**Search of crystals of space group P2/m that contain oxygen for a set value of transverse speed of sound**

Calculations with SevenNet-l3i5 in SevenNet are used to find, among 17 crystals of space group P2/m that contain oxygen, one whose transverse speed of sound is 3.300 km/s within 0.060 km/s. Candidates are taken one at a time.

Known values of mean atomic mass for the candidates are as follows.

| candidate | mean atomic mass (u) |
|---|---|
| MgZnSi2O6 | 24.18 |
| Mg4HfSnO8 | 37.32 |
| Mg4GaCuO6 | 27.21 |
| Mg2ZnCd3O6 | 45.60 |
| LuYO3 | 62.37 |
| ScGaSnO5 | 39.17 |
| HfZn4SnO8 | 49.05 |
| Sr4ZrHfO8 | 53.44 |
| AlInCu2O4 | 41.61 |
| Hf2TiNbO8 | 52.15 |
| AlGaSnO5 | 36.93 |
| HfGeSn2O8 | 51.38 |
| AlGaCu2O4 | 35.97 |
| Na3Co3GeO8 | 29.76 |
| Hf2TiTaO8 | 59.48 |
| GaInAg2O4 | 58.03 |
| Cd4SiSnO8 | 51.74 |

For crystals of space group P2/m that contain oxygen, previous results indicate that the mean atomic mass and the transverse speed of sound tend to move in opposite directions, a higher mean atomic mass mostly accompanying a lower transverse speed of sound. The next candidate is chosen with this in mind.

For Hf2TiTaO8, the first candidate, the transverse speed of sound comes out at 3.138 km/s.

Since the result falls short of the target, GaInAg2O4 is chosen next for its lower mean atomic mass of 58.03 u. Its value is 2.188 km/s.

The result for GaInAg2O4 moved away from the target, against the rule of thumb, so mean atomic mass is not all that counts. The search continues. Since the result falls short of the target, Na3Co3GeO8 is chosen next for its lower mean atomic mass of 29.76 u. Its value is 3.050 km/s.

This is too low, so the next candidate has a lower mean atomic mass: MgZnSi2O6, with 24.18 u. It gives 3.314 km/s.

This crystal matches the target within the tolerance and is the one sought.